At which strain along [100] under uniaxial stress does the volume per atom of MnH2O2 (C2/m) come to 8.742 Å³, within 0.005 Å³? This is determined with rev-vdW-DF2 in VASP. Runs exist for -1, 0, +1 and +2 % and for no other setting.

A first run at 0 % gives 8.778 Å³. The result is too high. It is known that stretching a crystal usually gives it more volume, which points to −1 %. The run at −1 % gives 8.745 Å³. The result matches the target of 8.742 Å³ within tolerance, and no further runs are needed.